Calculations with PBEsol in the unnamed plane-wave code are used to find the share of Ni replaced by Pt for which NiSiGe (P4/mmm) attains a lattice parameter a of 4.179 Å, to within 0.010 Å. The settings considered here are restricted to 0, 25, 62.5, 75 and 100 %.

The search is begun at 25 %, where 3.973 Å is found. This value is too low, and a single run does not show in which direction to proceed, so a second run is made at 0 %. It gives 3.907 Å.

The change moved the value away from the target. A run on the opposite side, at 62.5 %, yields 4.065 Å. The last step went in the right direction but not far enough, so 100 % is tried next. It gives 4.178 Å. With this value, the target of 4.179 Å is met within the tolerance, so the search was ended after four runs.